### The Debye temperature of crystals of space group I4/mmm and the search for a wanted value

Among 11 crystals of space group I4/mmm, the task is to identify a crystal whose Debye temperature equals 512.31 K within 20.00 K. Each candidate in turn is calculated with PET-OMAD-S in UPET. For each candidate, the mean nearest-neighbour distance is already known from earlier calculations. These values are listed below.

```
candidate  mean nearest-neighbour distance (Å)
Ti2NbN3                                 2.1002
W3Si4                                   2.5738
ZrPt2Si2                                2.4714
ScNi2Si2                                2.3812
Al4Pt                                   2.7352
Ta3NbC4                                 2.2153
Al3InN4                                 2.0454
Pb4CCl4                                 2.7912
Sc2InN3                                 2.2071
YSc2N3                                  2.2110
Hf2Hg                                   3.0310
```

For crystals of space group I4/mmm, it is known from earlier results that the mean nearest-neighbour distance and the Debye temperature mostly move in opposite directions: those with a larger mean nearest-neighbour distance tend to have a lower Debye temperature. This served as a guide in choosing.

As a starting point, ZrPt2Si2 is calculated, giving a Debye temperature of 295.84 K.

Since the result lies below the target, the next candidate should have a smaller mean nearest-neighbour distance. This is Sc2InN3, with 2.2071 Å, and its calculation gives 664.83 K.

A straight line through the last two results puts the target at a mean nearest-neighbour distance of about 2.3163 Å. Of the remaining candidates, ScNi2Si2 comes nearest, with 2.3812 Å, and it gives 453.71 K.

By a linear estimate from the last two runs, the target lies at a mean nearest-neighbour distance of about 2.3329 Å. The calculation for the nearest remaining candidate, Ta3NbC4 with 2.2153 Å, gives 506.92 K.

The result agrees with the target of 512.31 K within the tolerance, and the search among the crystals ends here.